### Exercise: the share of Ga replaced by Al that gives Ga3InO6 (R3) a chosen formation energy

At what share of Ga replaced by Al is the formation energy of Ga3InO6 (R3) equal to -2.475 eV/atom, within 0.040 eV/atom? We answer with MACE-MPA-0 runs in MACE. We may compute the crystal at 0, 33.3, 66.7 and 100 % and at no other setting.

At 0 %, the first run gives -1.902 eV/atom.

Result of the first run: too high, at the end of the range. Hence the search continues on the one remaining side, with 66.7 %, which gives -2.469 eV/atom. This lies within the tolerance, so the search ends after two runs.